### The biaxial strain in the (001) plane at which Al2GeSe (I-42d) reaches a target volume per atom

To find the biaxial strain in the (001) plane giving Al2GeSe (I-42d) a volume per atom of 23.11 Å³ (tolerance 0.03 Å³), a series of HSE06 calculations was carried out in VASP. Results can only be obtained for -2.4, -1.6, -0.8 and 0 %.

A first run at −1.6 % yields 23.31 Å³.

At this stage the result is too high. It is known that stretching a crystal usually gives it more volume, so the search moved to −2.4 %, which gave 23.10 Å³.

That is close enough to the target of 23.11 Å³, and the search stops after two runs.

An interpolation between the runs puts the point of exactly 23.11 Å³ at roughly −2.362 %.